We searched for the share of Al replaced by Pb that brings the lattice parameter c of Al5GaAs6 (Cm) to 9.94 Å within 0.01 Å, using PBE in VASP. The possible settings are 0, 6.67, 10 and 20 %, and no others.

At 0 %, the starting value is 9.66 Å. With the first run at an extreme setting and its value too low, the search can only continue to one side. 10 % gives 9.77 Å. A straight line through the last two runs reaches the target near 25.5 %. The nearest available setting, 20 %, gives 9.94 Å. This lies close enough to the target of 9.94 Å, and the search is complete after three runs.